The volume per atom of GaInSe2 (P3m1) should come to 27.0 Å³, within 0.1 Å³. The biaxial strain in the (0001) plane that achieves this is sought with r2SCAN+D3(BJ) in VASP 6.6.1. At -0.75, 0, +0.75 and +1.5 % a run is possible, and at no other setting.

Run one: -0.75 %, giving 26.7 Å³. The value so far is too low. Since stretching a crystal usually gives it more volume, the next setting is 0 %. It gives 27.0 Å³. Here the search ends, since the result is within the tolerance.